The question is at which biaxial strain in the (11-20) plane the mean nearest-neighbour distance of CdSe (wurtzite) reaches 2.5984 Å, to within 0.0010 Å. We answer it by calculation with bond-order in LAMMPS. It is worth stating the constraint explicitly: the only settings available for runs are -1.5, -1, -0.5 and 0 %.

A first run at 0 % yields 2.6175 Å.

The value so far is too high. Since stretching a crystal usually moves its atoms apart, the next setting should lie on the side this indicates, and so we take -1 %, which gives 2.6050 Å.

The straight line through the two most recent results crosses the target close to -1.53 %. So we run at -1.5 %, the nearest setting, and get 2.5984 Å.

The result is close enough to the target of 2.5984 Å, and no further runs are needed.